Tuning the volume per atom of Y2C3N6 (C2/m) by biaxial strain in the (001) plane

The aim was to find the biaxial strain in the (001) plane at which the volume per atom of Y2C3N6 (C2/m) came to 12.490 Å³, within 0.060 Å³. The runs used HISS in the unnamed plane-wave code. Only a fixed set of settings was available for the simulations: -4.5, -3, -1.5 and 0 %.

At -1.5 %, the starting point, the result was 12.298 Å³. The value so far was too low. Since stretching a crystal usually gives it more volume, the next run used 0 %, which gave 12.608 Å³. Although 12.490 Å³ fell between the values for -1.5 % and 0 %, neither was within the tolerance, and no setting lay between them. 0 % was the closer, giving 12.608 Å³. A straight-line estimate between the pair placed the target at about -0.6 %.